Which of the films with (11-20) faces reaches the wanted ionisation energy?

Among 11 films with (11-20) faces, we look for an ionisation energy of 6.436 eV within 0.070 eV, running PBEsol+D3(BJ) calculations in GPAW for one candidate at a time. A relaxation with PBE provides the crystal structures for these calculations.

For each candidate, the band gap is already known from earlier calculations:

| candidate | crystal structure | film | band gap (eV) |
|---|---|---|---|
| Cd2SeS(11-20) | P3m1 | 8.6 Å | 1.612 |
| Cd3TeSeS(11-20) | P3m1 | 4.4 Å | 1.950 |
| Al2SbAs(11-20) | R3m | 8.5 Å | 0.885 |
| GaInP2(11-20) | R3m | 6.1 Å | 0.576 |
| Ga2InSb2As(11-20) | P3m1 | 8.8 Å | 0.740 |
| Ca2NF(11-20) | R-3m | 7.1 Å | 0.968 |
| Sb(11-20) | R-3m | 6.6 Å | 0.331 |
| InAuTeSe(11-20) | R3m | 9.1 Å | 0.681 |
| MgZnSeS(11-20) | P3m1 | 4.1 Å | 3.184 |
| AlH3(11-20) | R-3c | 11.2 Å | 1.605 |
| GaAlN2(11-20) | P3m1 | 6.3 Å | 2.195 |

The choice follows a trend from earlier results for films with (11-20) faces: where the band gap is larger, the ionisation energy is mostly higher.

We start with GaAlN2(11-20), which gives 5.914 eV. The result is too low, so we move to a crystal with a larger band gap: MgZnSeS(11-20), with 3.184 eV. It gives 6.404 eV. This is the crystal in question, and the search ends after two runs.